Locating the biaxial strain in the (001) plane at which Al4As3P (Amm2) attains a required volume per atom

The aim here is to find the biaxial strain in the (001) plane for which Al4As3P (Amm2) has a volume per atom of 21.965 Å³, to within 0.030 Å³. Calculations were carried out with GPAW at the PBEsol level. Runs are available at -2.4, -1.6, -0.8 and 0 % and at no other settings.

We began at −0.8 %, which yields 22.148 Å³.

Because stretching a crystal usually gives it more volume, a result that is too high points towards −2.4 %. The calculation at that setting gives 21.773 Å³.

A linear estimate based on the last two points places the target near −1.58 %. We therefore ran at −1.6 %, the closest setting available, and obtained 21.964 Å³.

This meets the target within the tolerance, and the search is therefore complete.

All runs described above are summarised below, in the order in which they were performed.

```
strain (%)  volume per atom (Å³)
−0.8                      22.148
−2.4                      21.773
−1.6                      21.964
```